## Finding the shear strain between [1-100] and [11-20] that gives Zr2HfS6 (P-3m1) a chosen mean nearest-neighbour distance

Using r2SCAN+D3(BJ) in VASP 6.6.1, we look for the shear strain between [1-100] and [11-20] at which the mean nearest-neighbour distance of Zr2HfS6 (P-3m1) equals 2.5467 Å to within 0.0005 Å. Only the settings 0, +0.75, +1.5 and +2.25 % can be computed, and the search is restricted to these values.

Our starting point is 0 %, which gives 2.5530 Å.

Because the first run already sat at the end of the range and came out too high, every remaining setting lies on one side of it. We therefore continued with +0.75 % and obtained 2.5498 Å.

Following a straight line through the last two runs leads to roughly +1.48 %. The closest available setting, +1.5 %, yields 2.5465 Å.

That is close enough to the target of 2.5467 Å, and the search stops after three runs.